### Matching a target maximum zone-centre phonon frequency without LO shift within crystals of space group C2/m

Question: which of 10 crystals of space group C2/m reaches a maximum zone-centre phonon frequency without LO shift of 843.52 cm⁻¹, within 30.00 cm⁻¹? I compute candidates one by one using r2SCAN in the unnamed plane-wave code.

Earlier calculations supply the following volumes per atom for the candidates.

```
candidate   volume per atom (Å³)
InSb                        27.2
AlWSe4                      21.7
Sc2Ga2InN5                  10.9
AlGa2Ag3O6                  11.6
Al2Ga2SnO8                  11.1
Ge3Sn                       25.7
AlWS4                       19.0
AlWO4                        9.9
InAg                        20.9
Y2Sc3InN6                   12.7
```

For crystals of space group C2/m, earlier results show volume per atom and maximum zone-centre phonon frequency without LO shift mostly moving in opposite directions: a larger volume per atom usually means a lower maximum zone-centre phonon frequency without LO shift. I pick candidates accordingly.

My first run is for AlWO4. The maximum zone-centre phonon frequency without LO shift is 895.01 cm⁻¹. Too high. I pick Al2Ga2SnO8, with a larger volume per atom of 11.1 Å³, and get 849.77 cm⁻¹. The result is close enough to 843.52 cm⁻¹. I take this crystal as the answer.